We look for the share of Ge replaced by Si that gives ZrCo6Ge6 (P6/mmm) a volume per atom of 11.41 Å³, to within 0.05 Å³. Each run is an LDA calculation in Quantum ESPRESSO 7.5. We may pick from 0, 33.3, 66.7, 83.3 and 100 %. No other setting can be run.

At 0 %, the first run gives 12.41 Å³.

The first run used the setting at one end of the range. Its result was too high. Only settings on one side remain, so 33.3 % comes next. It gives 12.08 Å³.

Right direction, too short a step. We go on to 66.7 % and get 11.75 Å³.

That step went the right way, but not far enough. So 100 %, further on, comes next. It gives 11.43 Å³.

It meets the tolerance. In total the search took four runs.